I looked for a crystal with an effective hole mass of 1.53 mₑ, within 0.05 mₑ, among 10 crystals of four elements, working through them one at a time with r2SCAN in VASP. I should add that the structures used here had already been relaxed with PBEsol. For each candidate, the band gap is known from earlier calculations. Here they are:

```
candidate   structure  band gap (eV)
SiGe3Sn2N8         Cm          1.558
CaCd2C3N6        C2/m          3.092
RbInBrCl         P4mm          2.984
YAl2InN4           Cm          1.947
MgZnCd2Te4      P-42m          1.781
Ba2LaTaO6         R-3          4.216
Al3Ga4As6P      I-4m2          1.521
ZrHfSi2S8       I-4m2          1.973
AlGa6As4P3        R3m          1.351
AlGaIn2S6          R3          1.571
```

Among crystals of four elements, a larger band gap has mostly gone with a larger effective hole mass in earlier results, which helped decide which candidate to try.

1. The search began with SiGe3Sn2N8, at 0.89 mₑ.
2. The value fell short, so I went on to CaCd2C3N6, whose band gap of 3.092 eV is larger. It came out at 1.35 mₑ.
3. This was too low, which called for a larger band gap. I chose Ba2LaTaO6 at 4.216 eV, and the result was 1.53 mₑ.

That matches 1.53 mₑ, so this crystal is the one the search was after.